**Matching a required volume per atom within crystals that contain copper**

Among 11 crystals that contain copper, one with a volume per atom of 19.108 Å³, within 0.400 Å³, is sought. Calculations use PBEsol in VASP, one candidate per run.

For guidance, the already known mean atomic mass of the candidates is tabulated below.

| candidate | mean atomic mass (u) |
|---|---|
| Al3NiCuRu (P3m1) | 50.7 |
| Ti2CuSb3 (P-4m2) | 87.4 |
| Y3CuAu2 (P-3m1) | 120.7 |
| Sc2CuSnN4 (P-6m2) | 41.0 |
| BaYCuRuO5 (P4mm) | 52.3 |
| Cu4Br3Cl (P-43m) | 66.2 |
| CoCuPdPt (Pmmm) | 106.0 |
| ZrZnCu2Se4 (Aem2) | 74.9 |
| Nb3Cu2TeS6 (Amm2) | 60.5 |
| CdCuO2 (P3m1) | 52.0 |
| Ga2Cu (CdI2 type) | 67.7 |

Within crystals that contain copper, earlier results link a higher mean atomic mass to a larger volume per atom in most cases. The selection relies on this. Nb3Cu2TeS6 is calculated first. Its volume per atom is 18.033 Å³. To raise the value, a crystal with a higher mean atomic mass is taken: Ga2Cu, at 67.7 u. Its result is 14.744 Å³. The result for Ga2Cu moved away from the target, contrary to the rule of thumb. The mean atomic mass is therefore not the only factor. The search continues. Since the value falls short of the target, Ti2CuSb3 is chosen next for its higher mean atomic mass of 87.4 u. Result: 19.164 Å³. This crystal satisfies the requirement, so no further candidates are checked. Total: three runs.